### A wanted Fermi velocity for AlCo (CsCl type), reached by changing the pressure

Goal: the pressure at which the Fermi velocity of AlCo (CsCl type) reaches 2.851 ×10⁵ m/s, within 0.006 ×10⁵ m/s. Calculations use PBE in VASP. Calculations can be done for 0, 1.5, 3 and 6 GPa and for no other settings.

Starting point: 3 GPa. Result: 2.892 ×10⁵ m/s. Above target. With one point the trend is unknown, so 1.5 GPa is tried next. Result: 2.864 ×10⁵ m/s. The value moved toward the target but did not reach it. 0 GPa, further on, gives 2.836 ×10⁵ m/s. 0 GPa and 1.5 GPa are adjacent settings. Their results bracket the target of 2.851 ×10⁵ m/s. Neither lies within the tolerance. The nearer one is 1.5 GPa, giving 2.864 ×10⁵ m/s. The target would be reached at about 0.8 GPa on a straight line between them.